# Locating, among point defects in crystals that contain zinc, a crystal of given change in volume per atom

Which of 12 point defects in crystals that contain zinc reaches a change in volume per atom of 3.7 %, within 0.2 %? To answer this, I computed the change in volume per atom of one candidate at a time with PBE in VASP 6.6.1.

The distance to the site's neighbours of every candidate is known from earlier calculations and is given in the following table.

| candidate | crystal structure | defect | mean distance to neighbours (Å) |
|---|---|---|---|
| Na2ZnGeO4 | C2/m | Ga-doped, cell of 32 atoms | 2.0603 |
| Zn3CdS4 | P3m1 | As-doped, cell of 32 atoms | 2.5323 |
| MgZnCdO3 | P3m1 | La-doped, cell of 24 atoms | 2.2779 |
| ZnCd2SeS2 | Imm2 | 25% In | 2.6332 |
| ZnCd2Hg3Se6 | Cm | 8.33% Cl | 3.0778 |
| ZnBe4Cu | F-43m | 12.5% Pt | 2.5724 |
| MgZn2O3 | P3m1 | 5.56% N | 2.0223 |
| Mn3Zn2O8 | P6_3mc | Al-doped, cell of 26 atoms | 1.8172 |
| ZnAu | CsCl type | 25% In | 2.8481 |
| MgZnO2 | P3m1 | Al-doped, cell of 32 atoms | 1.8184 |
| Mg5Zn2O7 | I4/mmm | 20% Ga | 2.2221 |
| CdZnS2 | P-4m2 | Au-doped, −1.5% biaxial strain in the (001) plane, cell of 32 atoms | 2.4905 |

Within point defects in crystals that contain zinc, earlier calculations show that the change in volume per atom mostly rises together with the distance to the site's neighbours, such that a larger distance to the site's neighbours means a larger change in volume per atom. The search followed this trend. I began with ZnBe4Cu with 12.5% Pt and found a change in volume per atom of 0.7 %. This is too low, so I turned to a crystal with a larger distance to the site's neighbours: ZnCd2Hg3Se6 with 8.33% Cl, whose distance to the site's neighbours is 3.0778 Å. It gave 3.6 %. This agrees with 3.7 % within the tolerance, so no further candidates needed to be examined.